An electron affinity of 2.201 eV, to within 0.070 eV, is sought among 11 single layers. One candidate at a time is calculated with HSE06 in VASP. All crystal structures had first been relaxed with r2SCAN+D3(BJ) before the values were calculated. For each candidate, the band gap from earlier calculations is given in the table below.

```
candidate  band gap (eV)
Hf3TiS8            1.640
InTe               2.225
Sb2Te3             1.068
CuI                3.373
GaSe               3.012
CrGeTe3            1.000
Hf2TiS6            1.456
Bi2Te2S            1.457
ZrNCl              2.904
In2SeS             2.591
CdCl2              5.436
```

In earlier results for single layers, the band gap and the electron affinity mostly change in opposite directions: a larger band gap is accompanied by a smaller electron affinity. The choice of candidates follows this trend. The search is begun with InTe, for which 3.609 eV is obtained. Since the result is too high, a larger band gap is required. The candidate CuI (3.373 eV) gives 2.203 eV. This crystal is accordingly taken as the one that was looked for, and no further crystals are examined.